We used VASP with rev-vdW-DF2 to work out which pressure gave Al2B2PN3 (Pmm2) a lattice parameter a of 3.0065 Å, allowing 0.0006 Å either way. Only the settings 0, 0.5, 1 and 2 GPa are admissible for the calculations.

Our first try was at 0 GPa, which came out at 3.0097 Å.

At this point the value was too high. We knew that pressure usually shortens the lattice parameters, so we moved to 1 GPa, which gave 3.0031 Å.

Joining the last two results with a straight line pointed to about 0.48 GPa for the target. The run at 0.5 GPa, the nearest available setting, gave 3.0063 Å.

That landed within the tolerance, which ended the search.